Which of 9 crystals of three elements has a Young's modulus of 47.70 GPa, within 4.00 GPa? Candidates are calculated one by one with rVV10 in the unnamed code. Below, the volume per atom of each candidate, taken from earlier calculations.

| candidate | volume per atom (Å³) |
|---|---|
| TiPtSe4 (P2/m) | 22.595 |
| PdSeS (P2_1/c) | 21.287 |
| NbRuS4 (P-6m2) | 19.122 |
| CdNiCl4 (C2/m) | 22.528 |
| W4Te5S3 (Cm) | 23.696 |
| Hf2Te3Se (P3m1) | 30.093 |
| GeSnS2 (Pmc2_1) | 24.041 |
| B6AsN5 (R32) | 10.879 |
| B3P2N (Cmcm) | 13.896 |

Among crystals of three elements, those with a larger volume per atom mostly have a lower Young's modulus, according to earlier results. The choice follows that.

NbRuS4 comes first, with a Young's modulus of 58.72 GPa. To bring the value down, the next candidate has a larger volume per atom: PdSeS (21.287 Å³). It returns 52.75 GPa. The last two points suggest, on a straight line, a volume per atom of about 23.118 Å³. With 22.595 Å³, TiPtSe4 is the closest remaining choice, giving 50.10 GPa. With this result, the crystal sought is identified.